The question is at which biaxial strain in the (0001) plane the volume per atom of NbMoSe4 (P-6m2) equals 20.78 Å³, to within 0.06 Å³. It is answered by rev-vdW-DF2 calculations carried out in VASP. Runs are available only at the following settings: -3.6, -2.4, -1.2 and 0 %.

At -3.6 %, the calculated value is 20.03 Å³. As stretching a crystal usually gives it more volume, a value that is too low indicates on which side to continue. The next run uses -2.4 % and yields 20.41 Å³.

Assuming a linear dependence between the last two runs gives -1.2 %. The closest setting available, -1.2 %, yields 20.80 Å³. This is within the tolerance, and the search ends.